The task is to determine the thickness of a film with (110) faces at which the minimum direct gap of ZnTe (zinc blende) reaches 1.749 eV, within 0.020 eV. This is addressed by calculations with PBEsol in SIESTA. Only the following settings can be evaluated: 6.4, 10.7, 15 and 19.3 Å.

An initial run is made at 6.4 Å and gives 2.090 eV. With the first run at the limit of the range giving too high a value, the remaining settings all lie on one side of it. Of these, 15 Å is taken next. The result is 1.848 eV. The direction was correct but the step too short. Continuing to 19.3 Å gives 1.758 eV. The result agrees with the target of 1.749 eV within the tolerance, so no further runs are needed.